Selecting from crystals of space group R32 by formation energy

Among 12 crystals of space group R32, we look for one with a formation energy of -2.492 eV/atom within 0.080 eV/atom. MACE-MPA-0 calculations in MACE 0.3.16 handle one candidate after the other.

The following table lists the mean nearest-neighbour distance for each candidate, taken from earlier calculations.

| candidate | mean nearest-neighbour distance (Å) |
|---|---|
| LuAl2BO6 | 1.697 |
| Ta2MoN3 | 2.211 |
| CaZrRu2O6 | 2.060 |
| Ta3C2N | 2.252 |
| Sc2ZrPbO6 | 2.075 |
| KLiNb2O6 | 2.101 |
| HfHgO3 | 2.103 |
| BaSc2NbO6 | 2.029 |
| SrAl2SnO6 | 1.987 |
| BaLaSn2O6 | 2.221 |
| LaIn2SbO6 | 2.193 |
| NaLiNb2O6 | 2.050 |

Among crystals of space group R32, a larger mean nearest-neighbour distance mostly goes with a higher formation energy, according to earlier results. The search uses this to pick candidates.

1. First, we calculate Sc2ZrPbO6 and obtain -2.934 eV/atom.
2. Too low, so we choose LaIn2SbO6, whose mean nearest-neighbour distance is larger at 2.193 Å. Its result is -1.978 eV/atom.
3. From a straight line through the last two points, the target lies at a mean nearest-neighbour distance near 2.130 Å. The nearest remaining crystal, HfHgO3 at 2.103 Å, returns -2.305 eV/atom.
4. The result exceeds the target. We pick KLiNb2O6, with a smaller mean nearest-neighbour distance of 2.101 Å, and obtain -2.538 eV/atom.

The result falls within the tolerance of the target, so this crystal is the one sought, found after four runs.